# Controlling the volume per atom of Ba2SrTi3O9 (P4mm) with the biaxial strain in the (100) plane: a worked exercise

We want the biaxial strain in the (100) plane at which Ba2SrTi3O9 (P4mm) has a volume per atom of 13.285 Å³. A deviation of up to 0.040 Å³ is acceptable. The calculations use MACE-MPA-0 in MACE. Runs are possible only at the settings -1.5, 0, +1.5 and +3 %.

The first run is at 0 %. It gives 13.046 Å³.

The value so far is too low. We know that stretching a crystal usually gives it more volume. This tells us which side to search. The next setting is +3 %, and it gives 13.554 Å³.

The linear estimate is +1.4 %. Of the available settings, +1.5 % is nearest. It yields 13.299 Å³.

This is within the tolerance. The search ends here.